## Finding a match for a given degree of spin polarisation near the Fermi level in crystals that contain cobalt

This memo tracks a search over 13 crystals that contain cobalt. Target degree of spin polarisation near the Fermi level: 14.19 %, within 2.00 %. Runs use PBEsol in VASP, one crystal at a time.

Earlier runs already give the volume per atom for all candidates. See the table.

```
candidate,volume per atom (Å³)
FeCo3 (Cu3Au type),10.572
HfCoNiSi2 (I-4m2),13.101
CoIrRu (P3m1),12.753
CrCoSb4 (P2/m),20.365
Zr3Co3SiGe2 (P-6),14.800
FeCo (Cmm2),10.861
FeCoSb4 (P2/m),19.467
CoNiRu (P3m1),11.548
Hf3Co3SiGe2 (P-62m),14.402
TiCo (P4/nmm),12.974
Ta4CoRu (P4/mmm),17.890
FeCo2Ni3 (C2/m),10.504
Fe2CoPt (Pmmm),12.174
```

Earlier results on crystals that contain cobalt are used here. In that group, the degree of spin polarisation near the Fermi level is mostly lower where the volume per atom is larger. Run 1 is FeCo. The degree of spin polarisation near the Fermi level comes out at 64.49 %. Too high. We choose Ta4CoRu, with a larger volume per atom of 17.890 Å³. It gives 14.46 %. This crystal fits the target 14.19 %. The search ends here, after two runs.